The target here is a mean nearest-neighbour distance of 2.5527 Å for Ni2Pd (P-3m1), accepted within 0.0010 Å. Runs at different values of the strain along [0001] under uniaxial stress are calculated with MEAM in LAMMPS 22 Jul 2025 until one meets it. The set of settings for which runs can be carried out is fixed to -1, 0, +1 and +2 %.

Starting at 0 %, the calculation returns 2.5460 Å. Because stretching a crystal usually moves its atoms apart, and the value so far is too low, the workflow moves to +1 %. This run gives 2.5527 Å. That is close enough to the target of 2.5527 Å, and the search stops after two runs.